Finding a crystal with a set mean nearest-neighbour distance among crystals of three elements

Among 12 crystals of three elements, one with a mean nearest-neighbour distance of 2.6007 Å is sought. The tolerance is 0.0300 Å. Candidates are calculated one after another with SevenNet-0 in SevenNet. The mean atomic mass is known for all candidates. The table lists it.

| candidate | structure | mean atomic mass (u) |
|---|---|---|
| Al4InN5 | R3m | 29.28 |
| Nb6AlIn | Pm-3 | 87.40 |
| Al4CuRu | I422 | 45.42 |
| ZrHfO4 | P2_1/c | 55.62 |
| ZrHfSi2 | Pmc2_1 | 81.47 |
| Ta3NbS10 | Pmm2 | 68.31 |
| ScInN2 | C2/m | 46.95 |
| Co8SiGe3 | P-6m2 | 59.79 |
| Hf2GeO6 | I4/mmm | 58.40 |
| ZrTaN2 | P4/mmm | 75.05 |
| HfSi3O8 | P3 | 32.56 |
| Ti2Si3Ge | C2 | 42.10 |

The choice of candidates is guided by earlier results. For crystals of three elements, those with a higher mean atomic mass mostly have a larger mean nearest-neighbour distance. The first run is for Al4CuRu. It gives 2.5671 Å. The result is too low. So the search turns to a higher mean atomic mass. The choice is ScInN2, at 46.95 u. Its result is 2.2904 Å. The result for ScInN2 departs from the expected trend. The mean atomic mass does not account for everything. Further candidates follow. Since the result is below target, Ta3NbS10 is chosen for its higher mean atomic mass of 68.31 u. It gives 2.3442 Å. Too low a value calls for a higher mean atomic mass. The next candidate is ZrHfSi2, at 81.47 u. The result is 2.5984 Å. The target of 2.6007 Å is reached within the tolerance. This crystal is the answer, found after four runs.